## Picking out one of the sheets that contain sulfur by its effective hole mass

Target: an effective hole mass of 1.15 mₑ, within 0.10 mₑ, among 12 sheets that contain sulfur. Each candidate is calculated separately with LDA in SIESTA 5.4.2. Structures: relaxed earlier with PBE+D3(BJ), then used as they were.

Earlier calculations give the minimum direct gap of every candidate, listed below.

```
candidate           form  minimum direct gap (eV)
Hf2TiSnS8   single layer                    0.775
Ga5InSe4S2      2 layers                    1.482
HfS2            5 layers                    1.685
Bi2S2O      single layer                    0.869
Pd3P2S8         2 layers                    1.669
In4Se3S     single layer                    1.725
WMo2Se3S3       2 layers                    1.418
GaInS2          2 layers                    1.447
W2SeS3      single layer                    1.836
ZrSnSe3S        2 layers                    0.815
PtSnSe2S2   single layer                    1.169
WMoSe3S         3 layers                    1.058
```

The choice leans on earlier results for sheets that contain sulfur, where a larger minimum direct gap has mostly meant a larger effective hole mass. Candidate 1 is In4Se3S, with an effective hole mass of 3.30 mₑ. The result is above the target, so the next candidate should have a smaller minimum direct gap. PtSnSe2S2 has 1.169 eV and comes out at 0.39 mₑ. A linear estimate from the two most recent results suggests a minimum direct gap of approximately 1.314 eV. The nearest remaining candidate is WMo2Se3S3, with 1.418 eV, which yields 1.08 mₑ. That is the one. Finished after three runs.